For ZrO2 (I4_1/amd), we look for the thickness of a film with (001) faces that gives an electron affinity of 2.83 eV, to within 0.01 eV. Each run is a PBE calculation in Quantum ESPRESSO. We can carry out runs at 8.1, 10.8, 13.5 and 16.2 Å and at no other settings.

Starting at 13.5 Å, we find 2.81 eV.

The value is too low, but from one run we cannot tell the direction. So we try 10.8 Å, which gives 2.78 eV.

That step moved us away from the target. We therefore try 16.2 Å, on the other side, and obtain 2.83 eV.

This is within the tolerance, and the search ends here after three runs.